### Finding the biaxial strain in the (0001) plane that gives Co2NiCu2 (R3m) a chosen density

Using PBEsol in VASP, I searched for the biaxial strain in the (0001) plane at which Co2NiCu2 (R3m) has a density of 9.54 g/cm³, with a tolerance of 0.01 g/cm³. In practice, runs were possible at the following settings and no others: -1.5, -1, -0.5 and 0 %.

The search began with a run at -1.5 %, giving 9.60 g/cm³.

It is known that stretching a crystal usually lowers its density. As the result up to this point was too high, this pointed towards -0.5 %, which gave 9.47 g/cm³.

A linear estimate from the last two runs puts the target at roughly -1.04 %, so the next run was at -1 %, the closest setting available. It gives 9.54 g/cm³.

Since this is within the tolerance, the search stopped at this point, having taken three runs.